Among 9 crystals of three elements, a crystal is sought whose formation energy is 0.326 eV/atom, to within 0.040 eV/atom. For this purpose the formation energy is calculated candidate by candidate with r2SCAN using the unnamed plane-wave code. The mean atomic mass of each candidate is already known and is listed in the table below.

| candidate | structure | mean atomic mass (u) |
|---|---|---|
| ZrPtSn | half-Heusler | 135.0 |
| MgZnSe2 | Pmc2_1 | 61.9 |
| InPd6Sn | Fm-3m | 109.0 |
| Cd2BiCl | R-3m | 117.3 |
| Co2SnPb3 | Fmm2 | 143.0 |
| Sc2CN | P4/mmm | 29.0 |
| NiPdSn | I4/mmm | 94.6 |
| Ga2CdO4 | I-4 | 45.1 |
| Ti4Si3Ge | P2/m | 43.5 |

For crystals of three elements, a higher mean atomic mass has mostly been found to go with a higher formation energy in earlier results, and the choice of the next candidate is guided accordingly. For the first candidate, ZrPtSn, the calculation gives −1.159 eV/atom. To raise the result, a crystal with a higher mean atomic mass is required, and Co2SnPb3, with 143.0 u, is selected. It gives 0.339 eV/atom. With this, the crystal that was sought has been found.